Question: at what biaxial strain in the (0001) plane does the maximum zone-centre phonon frequency without LO shift of CdPbI4 (P3m1) reach 132 cm⁻¹, within 1 cm⁻¹? I answered this with PBE+D3(BJ) calculations in the unnamed code. There are no runs outside 0, +1.2, +2.4 and +3.6 %, so intermediate settings cannot be checked.

First run, at 0 %: 136 cm⁻¹.

Too high at the extreme setting means the remaining settings are all on one side. The next run uses +1.2 % and returns 133 cm⁻¹. That is close enough to 132 cm⁻¹ to be within the tolerance, so no further runs are needed.